Here we search for the biaxial strain in the (001) plane that brings the density of GaIn3As2P2 (Cm) to 4.791 g/cm³ within 0.010 g/cm³, using PBE in VASP. Only -2, -1, 0, +1 and +2 % can be chosen as settings for a run.

At 0 %, the starting point, the result is 4.899 g/cm³. The value so far is too high. Since stretching a crystal usually lowers its density, the next run uses +1 %, which gives 4.845 g/cm³. A straight line through the last two runs reaches the target at about +2.0 %. The nearest setting available is +2 %, and it gives 4.789 g/cm³. This is close enough to 4.791 g/cm³, so the search is complete after three runs.